To find which of 9 cadmium vacancies in crystals that contain selenium reaches a defect formation energy of 3.498 eV (within 0.060 eV), candidates were run one by one with r2SCAN in the unnamed plane-wave code.

From earlier calculations, the maximum shift of a host atom of each candidate is:

```
candidate	crystal structure	defect	max. shift of a host atom (Å)
ZnCd5Se2S4	Cm	Cd vacancy (site 2 of 5), cell of 23 atoms	0.17
Zn2Cd3TeSe4	Imm2	Cd vacancy (next to 2 Se and 2 Te), cell of 29 atoms	0.92
MgCd3Se4	R-3m	Cd vacancy (site 1 of 2), cell of 31 atoms	0.10
Cd6TeSe2S3	Cm	Cd vacancy (site 6 of 6), cell of 35 atoms	0.17
Cd2Hg2Te3Se	R3m	Cd vacancy (next to 4 Te), cell of 31 atoms	0.30
Zn3Cd2Se4S	R3m	Cd vacancy (next to 4 Se), cell of 29 atoms	0.28
Cd3Se2S	Cm	Cd vacancy (site 6 of 6), cell of 35 atoms	0.20
CdHg2Te2Se	P3m1	Cd vacancy, cell of 23 atoms	0.29
ZnCd3HgSe5	Cm	Cd vacancy (site 2 of 4), cell of 39 atoms	0.31
```

For cadmium vacancies in crystals that contain selenium, earlier results link a larger maximum shift of a host atom to a lower defect formation energy in most cases. The choice of candidates follows that trend. The Cd vacancy in Cd3Se2S was calculated first and gives 4.122 eV. The value is above target. A larger maximum shift of a host atom should help, so the Cd vacancy in ZnCd3HgSe5 (maximum shift of a host atom 0.31 Å) was run next and gives 3.465 eV. The crystal meets the requirement, so no further candidates are checked. Total: two runs.